This search runs through 13 crystals of space group Imm2 one by one. It stops at a band gap of 1.50 eV, within 0.06 eV. All calculations use PBE in GPAW. The geometries are PBEsol-relaxed.

For every candidate, the mean atomic mass is already known:

| candidate | mean atomic mass (u) |
|---|---|
| ZrHfW2Mo2 | 138 |
| Ga3SbP2 | 65 |
| Ga2InAsP2 | 65 |
| ZrHfSi2O8 | 38 |
| Al2GaAsP2 | 43 |
| Al7GaAs6P2 | 48 |
| Sn2Pb3Te3Se2 | 140 |
| Hf2Pb4Sb2O13 | 78 |
| Au2SnTe3 | 149 |
| FeCoPd | 74 |
| GeSn4C | 93 |
| AlIn2Sb3 | 104 |
| Ta2GeTe | 141 |

Among crystals of space group Imm2, a higher mean atomic mass mostly goes with a smaller band gap. Earlier results show this. The choice of candidate follows it.

The opening candidate, GeSn4C, yields 0.00 eV. This undershoots. The search turns to ZrHfSi2O8, whose mean atomic mass is lower at 38 u. The result is 3.11 eV. That is too high. The next candidate has a higher mean atomic mass: Hf2Pb4Sb2O13, at 78 u. It gives 1.47 eV. This crystal fits the requirement. No further candidates are needed.